Search among 9 magnesium vacancies for a defect formation energy of 2.26 eV, tolerance 0.10 eV. Each candidate run separately with MACE-MPA-0 in MACE 0.3.16. The table lists the outward shift of the neighbours for each candidate. These values come from earlier calculations.

<table>
<tr><th>candidate</th><th>crystal structure</th><th>defect</th><th>mean outward shift of neighbours (Å)</th></tr>
<tr><td>KMgAs</td><td>Pmmn</td><td>Mg vacancy, −3% biaxial strain in the (100) plane, cell of 23 atoms</td><td>0.1</td></tr>
<tr><td>Mg6Te2SeS3</td><td>Pmm2</td><td>Mg vacancy (site 2 of 6), cell of 23 atoms</td><td>0.1</td></tr>
<tr><td>MgScB4</td><td>Pmmm</td><td>Mg vacancy, cell of 23 atoms</td><td>0.0</td></tr>
<tr><td>MgZn2Te3</td><td>Cm</td><td>Mg vacancy (site 1 of 2), cell of 35 atoms</td><td>−0.2</td></tr>
<tr><td>MgAl2Cu</td><td>Cmcm</td><td>Mg vacancy, cell of 31 atoms</td><td>0.0</td></tr>
<tr><td>Mg2ZnHgO4</td><td>Amm2</td><td>Mg vacancy, cell of 31 atoms</td><td>0.3</td></tr>
<tr><td>Mg14ZnAl</td><td>Amm2</td><td>Mg vacancy (site 5 of 7), cell of 31 atoms</td><td>0.0</td></tr>
<tr><td>MgSi2</td><td>R-3m</td><td>Mg vacancy, cell of 47 atoms</td><td>0.0</td></tr>
<tr><td>Mg10InAs</td><td>Amm2</td><td>Mg vacancy (site 3 of 7), cell of 35 atoms</td><td>0.0</td></tr>
</table>

Among magnesium vacancies, earlier results link a larger outward shift of the neighbours to a higher defect formation energy in most cases. The choice follows this.

1. First candidate: the Mg vacancy in Mg2ZnHgO4. Defect formation energy: 6.42 eV.
2. Over target, so smaller outward shift of the neighbours next. Candidate the Mg vacancy in MgScB4, outward shift of the neighbours 0.0 Å. Result: 2.33 eV.

This is the crystal we were looking for. The search ends.